### On the pressure required for a chosen lattice parameter a in TiNi2Sn (Heusler)

For TiNi2Sn (Heusler), we seek the pressure that yields a lattice parameter a of 5.9691 Å to within 0.0050 Å, by means of PET-OMAD-S calculations in UPET 0.3.1. No settings other than 0, 2, 4, 6 and 8 GPa were included in the calculations.

A first run is performed at 0 GPa and gives 6.0383 Å. The present value is too high. Because pressure usually shortens the lattice parameters, the appropriate next setting is 2 GPa, and this yields 6.0137 Å. A straight line through the last two runs reaches the target at approximately 5.6 GPa. The nearest available setting, 6 GPa, gives 5.9687 Å. The result agrees with 5.9691 Å to within the tolerance, so the search ends here, after three runs in total.